This search targets a change in volume per atom of −1.912 %, within 0.050 %, among 9 sulfur-doped crystals that contain tellurium. Each candidate is calculated separately with SevenNet-l3i5 in SevenNet. Previous calculations provide the following values of distance to the site's neighbours for the candidates:

| candidate | crystal structure | defect | mean distance to neighbours (Å) |
|---|---|---|---|
| Zn4TeSe3 | P-43m | S-doped, cell of 32 atoms | 2.3799 |
| BaTe | rock salt | S-doped, cell of 32 atoms | 3.3507 |
| ThBaTe4 | C2/m | S-doped, cell of 36 atoms | 2.5053 |
| InCuTe2 | I-42d | S-doped, cell of 32 atoms | 2.4729 |
| CsCaYTe3 | Cmcm | S-doped, cell of 36 atoms | 2.7238 |
| Mg2AlAgTe4 | I-42m | S-doped, cell of 40 atoms | 2.5252 |
| CaTe | rock salt | S-doped, cell of 32 atoms | 3.0286 |
| MgCd5Te3Se3 | P3m1 | S-doped, cell of 36 atoms | 2.5746 |
| AlAgTe2 | I-42d | S-doped, cell of 32 atoms | 2.4989 |

For sulfur-doped crystals that contain tellurium, a larger change in volume per atom has mostly been found together with a larger distance to the site's neighbours, and the selection relies on this. The search begins with S-doped BaTe. Its calculated change in volume per atom is −1.361 %. To lower the result, the search moves to a smaller distance to the site's neighbours with S-doped CaTe (3.0286 Å), which gives −1.934 %. The search concludes with this crystal, which matches the target.